Which of 8 crystals of space group Fm-3m that contain oxygen has a band gap of 3.957 eV, to within 0.030 eV? Each candidate is calculated in turn with HSE06 in Quantum ESPRESSO. Structural relaxation was carried out separately, with PBEsol, before these values were calculated. The candidates are listed below with their mean atomic mass, which is already known.

| candidate | mean atomic mass (u) |
|---|---|
| KLaTi2O6 | 37.0 |
| Sr2ZrTiO6 | 41.0 |
| Ba2ZrHfO6 | 64.0 |
| Ba2CaWO6 | 59.5 |
| K2TaNbO6 | 44.8 |
| Ba2HfTiO6 | 59.7 |
| Ba2ZnWO6 | 62.0 |
| Ba2CdWO6 | 66.7 |

Among crystals of space group Fm-3m that contain oxygen, a higher mean atomic mass has mostly gone with a larger band gap in earlier results. The search uses this to pick the next candidate.

The first candidate is Ba2ZrHfO6, with a band gap of 4.757 eV. This is too high, so a crystal with a lower mean atomic mass is tried next: K2TaNbO6, whose mean atomic mass is 44.8 u. It gives 3.172 eV. Too low, so Ba2ZnWO6 is chosen next for its higher mean atomic mass of 62.0 u. Its result is 4.001 eV. On a linear estimate, the target corresponds to a mean atomic mass near 61.1 u. Among the remaining crystals Ba2HfTiO6 is closest, at 59.7 u, and its result is 3.973 eV. This is the crystal that matches 3.957 eV, so the search finishes here.